This entry documents a search for the biaxial strain in the (0001) plane at which LaGaO3 (R-3c) attains a mean nearest-neighbour distance of 2.1023 Å (tolerance 0.0020 Å), using PBEsol in the unnamed plane-wave code. Results exist for the settings 0, +1.2, +2.4 and +3.6 % only. Intermediate settings were not computed.

A first calculation at 0 % gives 2.0590 Å. As stretching a crystal usually moves its atoms apart, and the value obtained so far was too low, the search continued with +2.4 %. The result was 2.0876 Å. A straight line through the last two runs reaches the target at about +3.6 %. The nearest available setting is +3.6 %, which gives 2.1027 Å. The result is close enough to 2.1023 Å, so no further runs are needed. The search took three runs.